Here's the question. At what biaxial strain in the (001) plane does the mean nearest-neighbour distance of Hf2Ti3C2N3 (Imm2) reach 2.1841 Å, within 0.0020 Å? We answer it with MACE-MPA-0 calculations in MACE. Runs are possible at -1, 0, +1 and +2 %. That's the full list.

First run: -1 %. Result: 2.1498 Å. The last value was too low. We know stretching a crystal usually moves its atoms apart. That tells us the side to search. +1 % is next, and it gives 2.1746 Å. The straight line through the last two results reaches the target near +1.8 %. So next is +2 %, the closest we have. That gives 2.1828 Å. This one is within the tolerance. So we are finished. It took three runs.